### Tuning Pt2Si (I4/mmm) to a chosen in-plane stress by varying the biaxial strain in the (001) plane

We want to find the biaxial strain in the (001) plane that brings the in-plane stress of Pt2Si (I4/mmm) to -3.49 GPa, give or take 0.30 GPa, using PBEsol in VASP. Runs can be done at -1, -0.5, +0.5 and +1 %, but not at any setting in between or beyond.

The first run, at -0.5 %, gives -1.69 GPa. The value we have is too high, and we know that more stretching needs more tensile stress. That points us to -1 %. This run gives -3.61 GPa. This lies within the tolerance, and we stop here after two runs.